**A step-by-step screen of crystals that contain oxygen for a wanted band gap**

Our question is which of 10 crystals that contain oxygen has a band gap of 2.19 eV, allowing a tolerance of 0.20 eV. We calculate the band gap with SCAN+rVV10 in VASP, one candidate after another. It is important to know that the atomic positions and cell shapes came from an earlier relaxation with HSE06.

Before calculating anything, we collect the known mean atomic mass of every candidate in a table.

| candidate | mean atomic mass (u) |
|---|---|
| Sr4Cu4Se2SOF4 (I4mm) | 55 |
| ZnGeO3 (R3c) | 37 |
| Sr2Cu2SeOF2 (P4mm) | 54 |
| La2ScInO6 (C2/m) | 53 |
| ZnGeO3 (Pnma) | 37 |
| ZnSnO3 (R3c) | 46 |
| ZnSiO3 (R3c) | 28 |
| Ca2PtO4 (Pbam) | 48 |
| TaGaO4 (P2/c) | 52 |
| BaSrBi2O6 (Cm) | 74 |

Earlier work on crystals that contain oxygen shows a trend that helps here, since a higher mean atomic mass tends to come with a smaller band gap. Following this trend, we can pick the next candidate more sensibly. The first candidate is Sr2Cu2SeOF2, and the calculation gives a band gap of 0.63 eV. That falls short of the target, so we move to a lower mean atomic mass and calculate ZnGeO3 (R3c) (37 u). The result is 2.33 eV. So this is the crystal we were looking for, with a result close enough to 2.19 eV. The search took two runs.